Using PBEsol in GPAW, the density of Mg2Si (antifluorite) is calculated at several values of the pressure until it comes to 2.09 g/cm³, within 0.01 g/cm³. The calculations are limited to 0, 1.5, 3 and 4.5 GPa, and no other settings are possible.

We start at 0 GPa and obtain 2.02 g/cm³. The value so far is too low. Since pressure raises the density, the next setting should lie on the side that corrects this, so the next run uses 1.5 GPa. It gives 2.07 g/cm³. That moved toward the target without reaching it. Going further, to 3 GPa, gives 2.12 g/cm³. No available setting meets the tolerance. The target 2.09 g/cm³ falls between the results of the neighbouring settings 1.5 GPa and 3 GPa. Of these, 1.5 GPa comes closest, at 2.07 g/cm³. Drawing a straight line between the two results, the target would be reached at about 2.1 GPa.